The aim is to find the thickness of a film with (110) faces that gives LiMgAs (half-Heusler) an ionisation energy of 4.75 eV, to within 0.01 eV. Runs with r2SCAN in GPAW 26.7.0 settle the question. Runs are available only at the following settings: 4.4, 6.6, 8.8 and 11 Å.

The search starts at 8.8 Å, which gives 4.71 eV. The result falls short of the target. A second run at 4.4 Å is needed to see which way to go, and it gives 4.63 eV. Since the result moved away from the target, the next run is made at 11 Å, on the opposite side. It yields 4.75 eV. This result is close enough to the target of 4.75 eV, and the search stops after three runs.